**The pressure at which ZrCl4 (P2/c) reaches a target lattice parameter a**

The task is to set the pressure so that the lattice parameter a of ZrCl4 (P2/c) is 6.25 Å, give or take 0.04 Å. We use PBE+D2 calculations in ABINIT 10.8.3. The runs are limited to 0, 1.5, 3 and 6 GPa.

We start at 0 GPa. The result is 6.39 Å.

It is known that pressure usually shortens the lattice parameters. The current value is too high, so the next setting was 1.5 GPa. This run gave 6.18 Å.

0 GPa and 1.5 GPa are neighbouring settings. Their results enclose the target of 6.25 Å. Still, both miss the tolerance. The nearer result is for 1.5 GPa, at 6.18 Å. A straight line between them meets the target at about 1.0 GPa.